Pressure as a control on the density of PdPbS2 (Imma)

Which pressure gives PdPbS2 (Imma) a density of 7.29 g/cm³, within 0.06 g/cm³? We answer this with PBEsol calculations in GPAW 26.7.0. Here the calculation accepts only a few settings, namely 0, 2, 4 and 8 GPa.

A first calculation at 4 GPa gives 7.94 g/cm³. The last value is too high, and pressure raises the density. So we step to 2 GPa, where the calculation returns 7.65 g/cm³. The last two runs, joined by a straight line, put the target at about -0.5 GPa. We take 0 GPa as the nearest setting and find 7.31 g/cm³. The result matches 7.29 g/cm³ within the tolerance, which ends the search.